At which biaxial strain in the (0001) plane does GaInSeS (P3m1) attain a density of 4.68 g/cm³ (tolerance 0.02 g/cm³)? This is addressed with PBE+D3(BJ) calculations performed in Quantum ESPRESSO 7.5. Calculations are available only at the following settings: -2.4, -1.2, 0, +1.2 and +2.4 %.

At 0 %, the initial calculation yields 4.84 g/cm³. It is known that stretching a crystal usually lowers its density. As the value so far is too high, the search moves to +2.4 %, which gives 4.69 g/cm³. As this is within tolerance of the target value, no further runs are needed.